This entry searches 11 crystals of space group C2/m for a density of states near the Fermi level of 0.301 states/eV per atom. A deviation of 0.010 states/eV per atom is accepted. Each candidate is calculated in turn with optB86b-vdW in VASP 6.6.1. The crystal structures had been relaxed beforehand with r2SCAN. For each candidate, the mean atomic mass is known in advance:

| candidate | mean atomic mass (u) |
|---|---|
| Hg4Te2SeS | 146.07 |
| Ta2Nb3N5 | 71.07 |
| RuSe4 | 83.39 |
| WP2 | 81.93 |
| MoP2 | 52.63 |
| OsSe4 | 101.22 |
| Ta2Nb3As5 | 101.52 |
| WAs2 | 111.23 |
| Nb2Mo3 | 94.73 |
| NbWGe4 | 94.54 |
| Al5Ag | 40.46 |

Earlier results for crystals of space group C2/m show a trend. Those with a higher mean atomic mass mostly have a higher density of states near the Fermi level. This guides the choice of candidate.

The search starts with RuSe4. The result is 0.326 states/eV per atom. The value is too high. The search moves to a lower mean atomic mass. For WP2, with 81.93 u, the result is 0.292 states/eV per atom. With this result the search is complete after two runs. This crystal is the answer.